What pressure brings the density of Zr2HfNbO8 (R-3m) to 7.82 g/cm³? We accept anything within 0.01 g/cm³ and find it with PBEsol calculations in VASP 6.6.1. The list of possible settings is short: 0, 2.5, 5 and 7.5 GPa. Nothing outside that list can be run.

Starting at 0 GPa, we get 7.61 g/cm³. The value so far is too low. We know that pressure raises the density, so the next setting should be on the side this points to. That is 2.5 GPa, and it gives 7.68 g/cm³. From the last two runs, a linear estimate says about 7.5 GPa. We go to 7.5 GPa, as close as we can get, and the result is 7.82 g/cm³. This result is close enough to the target of 7.82 g/cm³, which ends the search.